Finding a crystal with a given band gap among crystals that contain oxygen

Our goal is a crystal with a band gap of 2.841 eV, allowing 0.100 eV either way. There are 10 crystals that contain oxygen to choose from, and each calculation, done with LDA in SIESTA, covers one of them. From earlier calculations we already know the formation energy of every candidate:

```
candidate   structure  formation energy (eV/atom)
BaHf2PbO6        Pmm2                       −3.44
BaSrHf2O6      P4/mmm                       −3.95
Mg3CdO4            Cm                       −2.64
Ca2SnO4          Pbam                       −2.92
RbTiSeO          Pmm2                       −1.75
InAg5SbO6        P312                       −0.91
MgZn2Cd3O6       P31m                       −1.67
NaTaO2       P6_3/mmc                       −2.69
Ba4SnPbO8        Cmmm                       −2.60
NaNb2HO6           R3                       −2.61
```

To choose the next candidate, we use a trend from earlier results for crystals that contain oxygen: where the formation energy is higher, the band gap is mostly smaller. The first candidate is MgZn2Cd3O6. Its band gap comes out as 0.306 eV. This is too low, so a crystal with a lower formation energy is chosen next: Ca2SnO4, with a formation energy of −2.92 eV/atom. It gives 2.792 eV. That matches the target of 2.841 eV, so the search ends with this crystal.